At what pressure does InCuI4 (C2/m) have a lattice parameter a of 12.950 Å, within 0.060 Å? Calculations with rev-vdW-DF2 in Quantum ESPRESSO answer this. Calculations are available only at the following settings: 0, 2, 4 and 8 GPa.

The search begins at 0 GPa, with a result of 13.800 Å. At this point the value is too high. From physics, pressure usually shortens the lattice parameters, so 2 GPa comes next, with a result of 13.221 Å.

A further step in the same direction, to 4 GPa, returns 12.932 Å. Here the result is close enough to 12.950 Å to fall within the tolerance, which ends the search.